**Tuning the distance to the site's neighbours of YSc2In2N5 (Immm) through the share of N replaced by Si**

The aim of this part of the work was to locate the share of N replaced by Si for which the distance to the site's neighbours of YSc2In2N5 (Immm) equals 2.317 Å within a tolerance of 0.020 Å. The calculations were carried out with PBE in the unnamed code. Since runs are possible only at 0, 4, 10 and 20 %, the answer is restricted to these values.

An initial calculation at 10 % yields 2.609 Å. Being too high, this result called for a second run to establish the direction of change. At 4 %, we obtain 2.568 Å.

The last step moved the value in the right direction but not far enough, so we continued to 0 %, which gives 2.314 Å. This is close enough to the target of 2.317 Å to fall within the tolerance, which ended the search. Interpolation between the existing runs indicates that exactly 2.317 Å corresponds to a setting of about 0.05 %.